### A search among films with (11-20) faces for a given ionisation energy

The goal was to identify which of 11 films with (11-20) faces has an ionisation energy of 5.100 eV to within 0.040 eV. For this purpose, the ionisation energy was calculated with PBEsol in VASP, one candidate after another. Values of the band gap for all candidates are available from earlier calculations and are listed below.

\begin{tabular}{lrrr}
\hline
candidate & crystal structure & film & band gap (eV) \\
\hline
In4AsP2N(11-20) & R3m & 10.1 Å & 0.5 \\
AlInAs2(11-20) & P3m1 & 4.1 Å & 1.9 \\
ScAgS2(11-20) & R3m & 3.7 Å & 1.9 \\
K4HgP2(11-20) & R-3m & 5.6 Å & 0.6 \\
Cd4HgS5(11-20) & R3m & 4.1 Å & 1.9 \\
GaIn3N4(11-20) & R3m & 6.9 Å & 0.7 \\
CaPbS2(11-20) & R-3m & 4.1 Å & 2.6 \\
GaP(11-20) & wurtzite & 7.7 Å & 1.7 \\
GeSb2Se4(11-20) & R-3m & 7.7 Å & 0.5 \\
AlIn2AsP2(11-20) & P3m1 & 8.2 Å & 1.2 \\
AlGa2As3(11-20) & P3m1 & 6.0 Å & 0.2 \\
\hline
\end{tabular}

The choice of candidates was guided by earlier results for films with (11-20) faces, in which a larger band gap mostly goes together with a higher ionisation energy. For the first candidate, AlInAs2(11-20), we obtain an ionisation energy of 5.555 eV. As the value lies above the target, the search continued with GaP(11-20), which has a smaller band gap of 1.7 eV and gives 5.543 eV. This is above the target, so we turned to a crystal with a smaller band gap, namely AlIn2AsP2(11-20) (1.2 eV), which gives 5.278 eV. A straight line through the last two results puts the target at a band gap of about 0.9 eV. Of the candidates left, GaIn3N4(11-20) comes nearest, with 0.7 eV. It gives 5.367 eV. Against the rule of thumb, GaIn3N4(11-20) yields a value further from the target, so the band gap alone cannot account for the trend. We continued with the candidates still left. As the value lies above the target, the search continued with In4AsP2N(11-20), which has a smaller band gap of 0.5 eV and gives 5.091 eV. Its value matches the target of 5.100 eV within the tolerance, so this is the crystal that was sought.